Which of 13 crystals that contain nitrogen has a bulk modulus of 77 GPa, within 7 GPa? We calculate the bulk modulus with MACE-MPA-0+D3(BJ) in MACE, one candidate at a time.

The following table collects the volume per atom of the candidates, as earlier calculations give it.

```
candidate            volume per atom (Å³)
YAlGaN3 (Cm)                        12.74
Zr3Hf3SN6O2 (Cm)                    12.64
Y2ScInN4 (R3m)                      13.20
YSc2N3 (C2/m)                       12.36
Ti2SiGeN4O2 (P1)                    14.69
YInN2 (P-4m2)                       17.11
InSiCN (P3m1)                       12.47
ZrNCl (Pmmn)                        20.18
SiGe5N8 (I-4)                       11.22
AlBN2 (P3m1)                         8.11
NaTiCuN2 (P-4m2)                    13.83
AlIn2Si3C3N3 (P31m)                 11.72
NbN (I4_1md)                        10.79
```

Earlier results for crystals that contain nitrogen guide the search. In these crystals, the bulk modulus is mostly lower when the volume per atom is larger.

1. The search starts with AlIn2Si3C3N3, whose bulk modulus comes out as 180 GPa.
2. Since the value is too high, we choose Ti2SiGeN4O2, with a larger volume per atom of 14.69 Å³. The calculation gives 53 GPa.
3. Joining the last two results by a straight line, we expect the target at a volume per atom of about 14.13 Å³. NaTiCuN2, at 13.83 Å³, lies nearest and gives 74 GPa.

So the search ends here, with the crystal it looks for.